The question is at which share of In replaced by Sc the lattice parameter c of AlGaIn2O6 (R3) reaches 13.7712 Å, within 0.0060 Å. I answered it with PBE calculations in VASP. The set of possible settings is fixed: 0, 25, 50, 75 and 100 %.

Starting at 0 %, the result is 13.7959 Å.

The opening run was at the limit of the settings and gave too high a value. All other settings are therefore on the same side, and 25 % came next. It returned 13.7688 Å. This is close enough to 13.7712 Å, and the search ends after two runs.